At which biaxial strain in the (100) plane does the density of FeAsS (P2_1/c) reach 6.33 g/cm³, within 0.02 g/cm³? We answer this with calculations using PBEsol in GPAW. Runs are available at -2, -1, 0, +1 and +2 % and at no other settings.

The first run, at +2 %, gives 6.24 g/cm³.

The value so far is too low. We know that stretching a crystal usually lowers its density, so the next setting to try is 0 %. It gives 6.45 g/cm³.

A linear estimate from the last two runs points to about +1.1 %. The nearest setting available is +1 %, and there the result is 6.34 g/cm³.

This is within the tolerance of the target, so the search ends here after three runs.